I want to find which of 10 crystals that contain indium has a minimum direct gap of 3.7 eV, within 0.2 eV. I calculate the minimum direct gap one candidate at a time with HSE06@PBE in GPAW. The geometries come from an earlier relaxation with r2SCAN. Below are the candidates with their known mean atomic mass.

| candidate | mean atomic mass (u) |
|---|---|
| Ga2InN3 (P6_3mc) | 49 |
| InAgTeS (I2_12_12_1) | 96 |
| GaInO3 (R3m) | 47 |
| ZnIn4CdO8 (F-43m) | 55 |
| AlGa3In2N6 (P3m1) | 46 |
| K2InBO4 (F-43m) | 33 |
| InF3 (ReO3 type) | 43 |
| AlGaIn2P4 (P-4m2) | 56 |
| Al2GaInO6 (R3) | 33 |
| GaInP2 (R3m) | 62 |

I rely on a trend seen in earlier results for crystals that contain indium: those with a higher mean atomic mass mostly have a smaller minimum direct gap.

I start with GaInO3, which gives 2.2 eV.

The value falls short, so the next candidate is K2InBO4, with the lower mean atomic mass of 33 u. I get 3.8 eV.

That matches the target of 3.7 eV, so the search ends here after two runs.